Which of the films that contain phosphorus has the work function we want

Our task is to find, among 13 films that contain phosphorus, a crystal with a work function of 4.619 eV, within 0.070 eV. Each candidate gets its own r2SCAN calculation in the unnamed code.

Here is the mean nearest-neighbour distance for each candidate, taken from earlier calculations.

| candidate | crystal structure | film | mean nearest-neighbour distance (Å) |
|---|---|---|---|
| RhP2(100) | P2_1/c | 5.3 Å | 2.21 |
| LaIrP(110) | I4_1md | 8.7 Å | 2.54 |
| La5As4P(100) | Immm | 6.5 Å | 3.01 |
| Ta2BP(11-20) | R-3m | 8.3 Å | 2.28 |
| Ta5Nb10P6N9(10-10) | – | 7 Å, P at the surface | 2.26 |
| IrGeP(110) | Pmn2_1 | 10.1 Å | 2.33 |
| GaInP2(11-20) | R-3m | 3.7 Å | 2.36 |
| TaNbP2(100) | Imm2 | 5.0 Å | 2.45 |
| RuP3(001) | P-1 | 3.6 Å | 2.23 |
| ScAl2GaP4(110) | P4/mmm | 5.2 Å | 2.45 |
| CaZnNiP2(100) | I-4m2 | 7.7 Å | 2.39 |
| Au2PbP2(110) | Cmcm | 12.7 Å | 2.40 |
| ZnP2(010) | Pna2_1 | 10.2 Å | 2.23 |

Earlier results for films that contain phosphorus show that those with a larger mean nearest-neighbour distance mostly have a smaller work function. We use that to pick which candidate to try.

The first candidate is GaInP2(11-20), which gives 4.772 eV.

Since we're above the target, we try Au2PbP2(110), with its larger mean nearest-neighbour distance of 2.40 Å. It gives 4.594 eV.

Here we find it: this is the crystal we are after.